**The biaxial strain in the (0001) plane at which ZnO (wurtzite) reaches a given maximum zone-centre phonon frequency without LO shift**

To find the biaxial strain in the (0001) plane at which ZnO (wurtzite) has a maximum zone-centre phonon frequency without LO shift of 552.6 cm⁻¹ (within 1.0 cm⁻¹), calculations were run with SevenNet-l3i5+D3(BJ) using SevenNet. The data set contains runs for -2.4, -1.6, -0.8 and 0 %, and for no other settings.

The search starts at 0 %, where the result is 526.6 cm⁻¹.

The first run used a setting at one end of the available range, and its value came out too low. Only settings on one side of it remain, so the next run uses -1.6 %. It gives 543.6 cm⁻¹.

Drawing a straight line through the last two results puts the target near -2.45 %. The closest setting that can be used is -2.4 %, and it gives 552.4 cm⁻¹.

This is within the tolerance, and the search ends after three runs.

Below, the runs described in this section are gathered in one table, kept in the order in which they were made.

```
strain (%)  max. phonon at Γ, no LO shift (cm⁻¹)
0                                          526.6
-1.6                                       543.6
-2.4                                       552.4
```